Screening crystals that contain gallium for a target entropy at 298 K

I ask which of 16 crystals that contain gallium has an entropy at 298 K of 30.7 J/(K·mol of atoms), within 0.7 J/(K·mol of atoms), and calculate the entropy at 298 K for one candidate at a time with PET-OMAD-S in UPET. I list the mean nearest-neighbour distance of each candidate as found in earlier calculations.

```
candidate  structure  mean nearest-neighbour distance (Å)
AlGa3P4         P3m1                               2.3556
GaAlAs2         P3m1                               2.4538
GaB2P3          P3m1                               2.0186
AlGaInSb3       Imm2                               2.6878
ScGaPd2      Heusler                               2.7247
Ga2CdTe4         I-4                               2.6614
Ga2HgS4          I-4                               2.3226
GaRh       CsCl type                               2.5875
Ga3AsN2        I-4m2                               2.0631
AlGa2Sb3       I-4m2                               2.6500
GaRu       CsCl type                               2.5878
GaAlAs2        P-4m2                               2.4568
ScGaCu2      Heusler                               2.6411
Ga2InSb3        Imm2                               2.6732
GaSb            R-3m                               2.5575
Al2GaP3        I-4m2                               2.3630
```

Earlier results for crystals that contain gallium show that those with a larger mean nearest-neighbour distance mostly have a higher entropy at 298 K, and I use this to guide the choice.

1. I start with GaB2P3 and obtain 16.3 J/(K·mol of atoms).
2. The value falls short of the target. Next comes GaAlAs2 (P3m1), with a larger mean nearest-neighbour distance of 2.4538 Å, and it gives 31.3 J/(K·mol of atoms).

This is the crystal I was looking for.